Using PBEsol in SIESTA, we calculate the formation energy of 11 crystals of space group Pm in sequence until one reaches -0.5500 eV/atom within 0.0400 eV/atom. The table lists the volume per atom for every candidate, taken from previous calculations.

| candidate | volume per atom (Å³) |
|---|---|
| Ni3PtSi4 | 12.613 |
| Zn2PbBi | 23.131 |
| Mg3Cu5O8 | 11.571 |
| HfTiMo2Si4 | 14.795 |
| Al2B2P3N | 13.646 |
| Pd4SiGe3 | 15.711 |
| ZnCd3Te2Se2 | 30.207 |
| ZrTiTaNiSi4 | 15.117 |
| HgZnTe2 | 29.673 |
| ZrHf2TiSi4 | 16.423 |
| Zr4GeP7 | 16.589 |

Prior data on crystals of space group Pm link a larger volume per atom with a higher formation energy in most cases. This relation directs the search.

1. First, Pd4SiGe3 is calculated, yielding -0.5094 eV/atom.
2. Too high: the next candidate needs a smaller volume per atom. ZrTiTaNiSi4, at 15.117 Å³, yields -0.5764 eV/atom.

This crystal meets the target of -0.5500 eV/atom within the tolerance, so the search stops here.